## Strain along [0001] under uniaxial stress needed for a chosen band gap in MgZnO2 (P3m1)

At which strain along [0001] under uniaxial stress does the band gap of MgZnO2 (P3m1) reach 1.662 eV, within 0.005 eV? We answer this with PBE calculations in VASP. The search is limited to 0, +1.2, +2.4 and +3.6 %. Runs at other settings are not possible.

We start at 0 %. The result is 1.717 eV.

After a first run at the end of the range that came out too high, only one direction is left. +1.2 % gives 1.692 eV.

A linear estimate from the last two runs points to about +2.6 %. We run the nearest setting, +2.4 %, and get 1.662 eV.

The value is close enough. The search ends after three runs.